My question here is simple: what pressure brings the lattice parameter c of FeS2 (Pnnm) to 3.25 Å, give or take 0.01 Å? To find out, I ran LDA calculations in GPAW 26.7.0. Only the following settings could be computed: 0, 5, 10 and 15 GPa.

At 5 GPa, the result is 3.29 Å.

So far the value was too high. It is well established that pressure usually shortens the lattice parameters, so the next setting to try was 15 GPa, and it gave 3.25 Å. This is within the tolerance, so the search is over.